The aim was to find the strain along [010] under uniaxial stress at which the transverse strain of Ga3InAs3P (Pmm2) reached 0.73 %, within 0.07 %. Calculations with PBE in Quantum ESPRESSO were used to answer this. The set of settings at which runs could be made was restricted to -3, -1.5, +1.5 and +3 %.

At -1.5 %, the first run gave 0.35 %.

At this point the result was too low. It is known that a crystal that is stretched in one direction usually shrinks across it. The search therefore moved to -3 %, which gave 0.69 %.

This met the tolerance, and no further runs were needed. In total, two runs were made.